Matching a wanted minimum direct gap among crystals that contain aluminium

The question is which of 12 crystals that contain aluminium has a minimum direct gap of 1.3 eV, within 0.1 eV. The minimum direct gap is calculated with BLYP in SIESTA 5.4.2, for one candidate at a time. The structures used here come from an earlier relaxation with PBE. The following table gives the mean atomic mass of every candidate. This property is known in advance.

| candidate | mean atomic mass (u) |
|---|---|
| SrAl2SnO6 (R3) | 35.6 |
| Al2Ga3AsP4 (R3m) | 46.2 |
| ScAlGa2O6 (R3) | 30.7 |
| ScAlN2 (P3m1) | 25.0 |
| Al4GaAs4P (R3m) | 50.8 |
| ScAl2N3 (P-3m1) | 23.5 |
| Y3Sc2Al2N7 (R3m) | 36.3 |
| La2YAlO6 (P4/mmm) | 49.0 |
| AlGaIn2O6 (R3) | 42.2 |
| AlGaIn2N4 (Cm) | 47.8 |
| MgAlGaO4 (R3m) | 26.4 |
| AlGaIn3N5 (R3m) | 51.1 |

For crystals that contain aluminium, a higher mean atomic mass mostly goes with a smaller minimum direct gap. The search uses this as a guide. The first calculation is for ScAlGa2O6. Its minimum direct gap is 3.4 eV. Since this is too high, AlGaIn3N5 is chosen next. Its mean atomic mass, 51.1 u, is higher. It gives 0.2 eV. By a linear estimate, the target needs a mean atomic mass of about 44.1 u. Among the remaining crystals, AlGaIn2O6 is closest (42.2 u). It gives 2.1 eV. On a straight line through the last two points, the target lies at a mean atomic mass of about 45.9 u. Al2Ga3AsP4, with 46.2 u, is nearest among those left. Its result is 1.4 eV. The value is close enough to 1.3 eV. This crystal is therefore the answer.